Selecting among crystals that contain indium by elastic constant C44

Which of 12 crystals that contain indium reaches an elastic constant C44 of 17.5 GPa, within 2.0 GPa? Candidates are calculated one after another with r2SCAN in the unnamed code. The candidates and their mean nearest-neighbour distances, from earlier calculations:

| candidate | mean nearest-neighbour distance (Å) |
|---|---|
| YSc2InN4 (I4/mmm) | 2.3098 |
| AlIn3As3N (P3m1) | 2.4037 |
| GaInAg2Te4 (I-4) | 2.7037 |
| GaInS3 (R32) | 2.4845 |
| InSe (rock salt) | 2.9304 |
| GaInO3 (R32) | 2.0260 |
| In5Bi2P3 (I-4m2) | 2.6583 |
| GaInSb2 (P-4m2) | 2.7180 |
| InBSbP (R3m) | 2.1995 |
| GaInP2 (P-4m2) | 2.4260 |
| InSb (wurtzite) | 2.8362 |
| In4SbAs2P (P3m1) | 2.6419 |

In earlier results for crystals that contain indium, the mean nearest-neighbour distance and the elastic constant C44 mostly move in opposite directions. A candidate with a larger mean nearest-neighbour distance is therefore expected to have a lower elastic constant C44.

GaInSb2 is calculated first and gives 34.3 GPa. The result is above target. Next is InSb, with a larger mean nearest-neighbour distance of 2.8362 Å, giving 17.1 GPa. This is close enough to 17.5 GPa. The crystal sought has been found after two runs.